## A search of crystals of space group Cmcm for a specified mean nearest-neighbour distance

We sought, among 13 crystals of space group Cmcm, a crystal with a mean nearest-neighbour distance of 2.480 Å to within 0.050 Å. Candidates were calculated one after another with PET-OMat-S using UPET.

The candidates and their previously known mean atomic mass are as follows.

| candidate | mean atomic mass (u) |
|---|---|
| PbZrO3 | 69.3 |
| Y3ReB7 | 48.1 |
| CoHO2 | 23.0 |
| InI | 120.9 |
| TiHS2 | 28.2 |
| Na2PtAs2 | 78.2 |
| Zr3Te2Se | 101.3 |
| Sc2AlN3 | 26.5 |
| LaAu | 167.9 |
| K2PdAs2 | 66.9 |
| ZrGeH3 | 33.4 |
| LaSi6 | 43.9 |
| Ge | 72.6 |

Earlier results for crystals of space group Cmcm show that those with a higher mean atomic mass mostly have a larger mean nearest-neighbour distance. This trend was used to guide the choice among the candidates. The first candidate, ZrGeH3, gives a mean nearest-neighbour distance of 1.911 Å. As the result falls short of the target, we turned to a crystal with a higher mean atomic mass, namely Na2PtAs2 (78.2 u), which yields 2.751 Å. Fitting a straight line to the last two points, the target corresponds to a mean atomic mass near 63.7 u. K2PdAs2, at 66.9 u, is the nearest candidate left and yields 2.847 Å. Contrary to the rule of thumb, the result for K2PdAs2 moved away from the target, indicating that the mean atomic mass is not the only factor. As the result exceeds the target, we turned to a crystal with a lower mean atomic mass, namely LaSi6 (43.9 u), which yields 2.497 Å. With the tolerance met, this crystal is identified as the one sought.